Calculations with r2SCAN in GPAW are used to find, among 12 films that contain zinc, one with an ionisation energy of 5.96 eV within 0.05 eV. Each calculation treats a single candidate.

From earlier calculations, the band gap of the candidates is as follows.

| candidate | crystal structure | film | band gap (eV) |
|---|---|---|---|
| MgZn2Se3(11-20) | P3m1 | 8.1 Å | 2.70 |
| ZnO(110) | rock salt | 15.1 Å | 0.57 |
| ZnTe(110) | zinc blende | 4.3 Å | 2.73 |
| ZnAsS(010) | Pnma | 7.4 Å | 0.47 |
| Mg5ZnO6(100) | C2/m | 6.3 Å | 3.65 |
| ZnBeCdSe3(11-20) | P3m1 | 4.0 Å | 2.95 |
| ZnCu2GeSe2S2(110) | Pmn2_1 | 10.0 Å | 1.27 |
| ZnSnSb2(110) | I-42d | 8.9 Å | 0.24 |
| V2Zn2O7(110) | C2/m | 5.0 Å | 2.81 |
| ZnHgTeS(11-20) | P3m1 | 6.5 Å | 1.81 |
| ZnSe(110) | zinc blende | 11.9 Å | 2.25 |
| ZnHgS2(11-20) | R3m | 4.0 Å | 2.22 |

The selection relies on a trend found earlier for films that contain zinc: a larger band gap mostly accompanies a higher ionisation energy. The first candidate is ZnCu2GeSe2S2(110), whose ionisation energy comes out as 5.03 eV. Too low a result calls for a larger band gap. The candidate ZnSe(110), at 2.25 eV, gives 5.95 eV. The crystal sought has thereby been found, after two runs in total.